We calculate the density of 10 crystals that contain arsenic one after the other with PBEsol+D3 in GPAW, until a value lies within 0.1 g/cm³ of 3.6 g/cm³. The mean atomic mass of each candidate is already known and listed below.

| candidate | structure | mean atomic mass (u) |
|---|---|---|
| MgSiAs2 | P3m1 | 50.56 |
| Ga4AsPN2 | I-42m | 51.60 |
| SrAl2As2 | P6_3/mmc | 58.29 |
| Ga4AsN3 | P-43m | 49.48 |
| Al3AsP2 | Cm | 36.30 |
| Al3SbAs2 | P3m1 | 58.76 |
| CdSiAs2 | I-42d | 72.58 |
| Al3AsP2 | P3m1 | 36.30 |
| Al2Ga2AsP3 | Amm2 | 45.16 |
| Ga6AsP5 | P3m1 | 54.01 |

The search draws on a trend seen earlier for crystals that contain arsenic: a higher mean atomic mass mostly comes with a higher density. Candidate 1, Al3AsP2 (Cm), yields 2.9 g/cm³. Since the value is below the target, the next candidate has a higher mean atomic mass: Al2Ga2AsP3 at 45.16 u, giving 3.6 g/cm³. The search therefore ends: this is the crystal sought.